# What biaxial strain in the (0001) plane gives Ag3AsS3 (R3c) the band gap we are after

To find the biaxial strain in the (0001) plane at which Ag3AsS3 (R3c) has a band gap of 1.27 eV (within 0.01 eV), I did a series of r2SCAN runs with VASP 6.6.1. Bear in mind that the only settings available for runs are -3.6, -2.4, -1.2 and 0 %.

To begin with I did a run at −2.4 % and got 1.21 eV. This falls short of the target. With only one point it is unclear in which direction to move, so the next run was at −1.2 %, which gave 1.27 eV. This meets the target of 1.27 eV. The answer is therefore −1.2 %, with 1.27 eV, found in two runs.